The task is to find the share of Ti replaced by Ge at which TiO2 (P6_222) has a mean nearest-neighbour distance of 1.7621 Å, to within 0.0050 Å, using calculations with revTPSS in VASP 6.6.1. You are limited to the settings 0, 33.3, 66.7 and 100 %, and no runs can be made at values in between.

As a starting point we take 66.7 %, and the result is 1.7514 Å. This is too low, and from a single run we cannot tell which way to go, so we make a second run at 100 %. It gives 1.7388 Å. A straight line through the last two runs reaches the target at about 38 %. The nearest available setting is 33.3 %, and it gives 1.7787 Å. No available setting meets the target of 1.7621 Å. It lies between the results for the neighbouring settings 33.3 % and 66.7 %, yet both miss it by more than the tolerance allows. Of these, 66.7 % comes closest with 1.7514 Å, while linear interpolation between them places the target at roughly 54 %.

Here are all the runs from this section, listed in the order they were carried out.

```
share replaced (%)  mean nearest-neighbour distance (Å)
66.7                                             1.7514
100                                              1.7388
33.3                                             1.7787
```